We're looking among 15 aluminium-doped crystals for one with a substitution energy of -0.530 eV, give or take 0.100 eV. Each candidate is calculated with PBEsol in the unnamed code, one after the other.

The table below lists the change in volume per atom for every candidate, taken from earlier calculations.

| candidate | crystal structure | defect | change in volume (%) |
|---|---|---|---|
| LiNi2P2 | I4/mmm | Al-doped, cell of 25 atoms | 0.48 |
| MoSiGe | I4mm | Al-doped, cell of 27 atoms | 0.55 |
| HfSiC2 | P6_3mc | Al-doped, +0.8% biaxial strain in the (0001) plane, cell of 32 atoms | 0.28 |
| ZrTi3Si8 | Amm2 | Al-doped, cell of 36 atoms | 0.36 |
| BeSnAs2 | I-42d | Al-doped, cell of 32 atoms | -1.54 |
| SiGe4SnN8 | I-4 | Al-doped, cell of 28 atoms | 0.27 |
| SiSn | Ama2 | Al-doped, cell of 32 atoms | -0.10 |
| CdSnO3 | R-3 | Al-doped, cell of 40 atoms | -2.08 |
| Nb2GaC | P6_3/mmc | Al-doped, cell of 32 atoms | 0.12 |
| CaAu2Ge2 | I4/mmm | Al-doped, cell of 25 atoms | -0.15 |
| Ir4SiGe3 | R3 | Al-doped, cell of 32 atoms | 0.29 |
| Mg3ZnO4 | Pm-3m | Al-doped, cell of 64 atoms | 0.51 |
| Ca4GeN4 | P2_1/c | Al-doped, cell of 36 atoms | -0.06 |
| InP | rock salt | Al-doped, cell of 32 atoms | -1.23 |
| SiGeN2O | P2_1 | Al-doped, cell of 30 atoms | 2.25 |

We can lean on what is known for aluminium-doped crystals. There, those with a larger change in volume per atom have mostly shown a higher substitution energy, and this guides the choice.

So we try Al-doped Nb2GaC first, and the substitution energy is 0.147 eV.

The value is above the target, so we move to Al-doped CaAu2Ge2, with its smaller change in volume per atom of -0.15 %. It gives -0.326 eV.

Since that's too high, we look for a smaller change in volume per atom. For Al-doped InP the change in volume per atom is -1.23 %, and the result is -0.512 eV.

So this crystal is the match, and the search ends after three runs.